The question is which of 13 crystals of space group R3m that contain selenium reaches a band gap of 0.631 eV, to within 0.100 eV. Each candidate is calculated separately with r2SCAN, using the unnamed code. For every candidate, the mean atomic mass is already known. It is listed in the table below.

| candidate | mean atomic mass (u) |
|---|---|
| Cd5Te4Se | 115.14 |
| Hg5Te4Se | 159.23 |
| MgPbTeSe | 109.52 |
| Li3TaSe3S | 58.84 |
| Zn5Te4Se | 91.63 |
| ZnInAsSe | 83.52 |
| Mg2Hg2SeS3 | 78.12 |
| MgZn4SeS4 | 49.30 |
| CuSeCN | 42.13 |
| NbCu3Se3S | 69.06 |
| CdNiTeSe | 94.42 |
| Zn4CdTeSe4 | 81.74 |
| Na3TaSe3S | 64.86 |

For crystals of space group R3m that contain selenium, earlier results give a useful rule: when the mean atomic mass is higher, the band gap is mostly smaller. The choice below follows this rule.

We start with CdNiTeSe, which gives 0.000 eV. The value is short of the target, so a crystal with a lower mean atomic mass comes next. For Mg2Hg2SeS3, with 78.12 u, the result is 1.000 eV. Linear estimate: a mean atomic mass of about 84.13 u. Nearest candidate left: ZnInAsSe, with 83.52 u. Result: 0.615 eV. The result lies within the tolerance around the target, which makes this crystal the answer to the search.